The question is which biaxial strain in the (0001) plane gives SiC (R3m) a mean nearest-neighbour distance of 1.858 Å, within a tolerance of 0.002 Å. Each step is a calculation with PET-OMAD-S, carried out in UPET 0.3.1. Because runs can only be performed at -2, -1, 0, +1 and +2 %, the question comes down to choosing among these settings.

To begin with, a run at 0 % gives 1.886 Å. It is known that stretching a crystal usually moves its atoms apart. Since the value found so far is too high, the search shifts accordingly to -1 %, where the result is 1.872 Å.

On a linear estimate, the target lies at about -2.0 %. The nearest setting that can be used is -2 %, and it gives 1.859 Å. That falls inside the tolerance, which brings the search to a close.